Locating the biaxial strain in the (001) plane that yields the required in-plane stress in ZrTi3NbN5 (I4mm)

The aim is to find the biaxial strain in the (001) plane at which the in-plane stress of ZrTi3NbN5 (I4mm) reaches -18.32 GPa, to within 2.00 GPa. This is determined from calculations with PET-OMat-S in UPET 0.3.1. The settings open to calculation are limited to -3, -1.5, +1.5 and +3 %.

The first run, at -1.5 %, gives -8.69 GPa.

At this stage the result is too high. It is known that more stretching needs more tensile stress, so the search moved to -3 %, which gave -18.60 GPa. The result is within the tolerance, and no further runs are needed.